Which of the 13 crystals that contain carbon reaches an elastic constant C11 of 294.56 GPa, within 10.00 GPa? The candidates are calculated in turn with PET-OMat-S, using UPET. The following table gives the formation energy of the candidates, as obtained in earlier calculations.

```
candidate	formation energy (eV/atom)
Ta4AlInC2 (P-6m2)	-0.49
Ti4VC5 (R-3m)	-0.80
Ti8Al2C3N3 (P3m1)	-1.17
Ni3HgC (Pm-3m)	0.10
NbInCS (R3m)	-0.12
ZrSi5SnC5 (P3)	0.31
Y3TlC (Pm-3m)	-0.54
ThAl4C4 (I4/m)	-0.24
Zr2VC (P6_3/mmc)	-0.22
TaNb2C3 (P-3m1)	-0.56
HfWCN (P3m1)	-0.69
TaNbCN (R-3m)	-0.81
K4ZnSeC (R3m)	0.00
```

Since earlier results for crystals that contain carbon show that a higher formation energy mostly comes with a lower elastic constant C11, the candidates are chosen with this in mind.

For NbInCS, taken first, the result is 177.45 GPa.

The value is below the target, which points to a lower formation energy. Accordingly, Ta4AlInC2 (formation energy -0.49 eV/atom) is calculated and gives 306.39 GPa.

The result exceeds the target. The next candidate therefore has a higher formation energy: ThAl4C4 (-0.24 eV/atom), which gives 296.35 GPa.

With this value the target of 294.56 GPa is met within the tolerance, and this crystal is taken as the one sought.